**Determination of the strain along [0001] under uniaxial stress at which GaInSbP (R3m) attains a prescribed volume per atom**

This problem asks for the strain along [0001] under uniaxial stress that brings the volume per atom of GaInSbP (R3m) to 28.304 Å³, within 0.020 Å³. Each run is a PBE calculation in VASP. The settings for which runs can be made are limited to -2.4, -1.6, -0.8 and 0 %. Values between or beyond these cannot be calculated.

The initial calculation at -1.6 % yields 28.208 Å³. The result so far is too low, and since stretching a crystal usually gives it more volume, the setting 0 % is the appropriate next step. It gives 28.409 Å³.

A straight line through the last two runs reaches the target at about -0.84 %. The nearest available setting is -0.8 %, which gives 28.314 Å³. This lies within the tolerance of the target value, and no further runs are needed.